Among 10 crystals that contain antimony, one with an effective hole mass of 1.0 mₑ, within 0.1 mₑ, is sought. Candidates are calculated one at a time with PBEsol in SIESTA. The crystal structures had been relaxed beforehand with PBE. The following table gives, for each candidate, the band gap obtained in earlier calculations.

```
candidate        structure  band gap (eV)
TaSbO4                Cmmm          0.944
Na4Au2SbAs            Amm2          0.297
Al2Ga3SbAs4           Imm2          0.402
Cs4Sb3As3               Cm          0.395
Al6Sb2As3P              Cm          1.101
AlGaSbP         I2_12_12_1          0.400
Y3Al3Sb2N8              Pm          0.518
Cs2LiSbBr6            Amm2          0.419
Na3Ta2AgSb2O12          R3          1.835
NaTa2Ag3Sb2O12          R3          1.603
```

Among crystals that contain antimony, a larger band gap has mostly come with a larger effective hole mass in earlier results, which guides the selection.

The first candidate is Na4Au2SbAs, with an effective hole mass of 0.3 mₑ. Since the result is too low, TaSbO4 is taken next, with its larger band gap of 0.944 eV. It gives 1.5 mₑ. Drawn through the last two results, a straight line meets the target at a band gap of about 0.674 eV. Nearest among those left is Y3Al3Sb2N8, at 0.518 eV. It yields 1.1 mₑ. After three runs, Y3Al3Sb2N8 gives 1.1 mₑ and so meets the target.